The aim is a lattice parameter a of 3.226 Å for NbWMoSi6 (Imm2), within 0.002 Å, and the setting to vary is the pressure. Each run is a PBE calculation in CP2K 2026.2. Runs are possible at 0, 2, 4 and 8 GPa, and at no other settings.

At 0 GPa I obtain 3.237 Å.

So far the result is too high, and I know that pressure usually shortens the lattice parameters. That points me to 2 GPa. It gives 3.225 Å. This is close enough to the target of 3.226 Å, and the search ends after two runs.